This workflow looks for the biaxial strain in the (001) plane that brings the mean nearest-neighbour distance of BaYCu2O5 (P4/mmm) to 2.076 Å, with a tolerance of 0.002 Å. The calculations use r2SCAN in VASP. No run can be made at settings other than -2.25, -1.5, -0.75 and 0 %.

A first run is made at 0 %. It gives 2.096 Å. So far the value is too high. It is known that stretching a crystal usually moves its atoms apart, and this points to -0.75 % as the next setting. The run there returns 2.085 Å. A linear estimate from the last two results places the target near -1.36 %. The next run is therefore at -1.5 %, the closest setting available, and it gives 2.075 Å. This value matches 2.076 Å within the tolerance, which ends the search.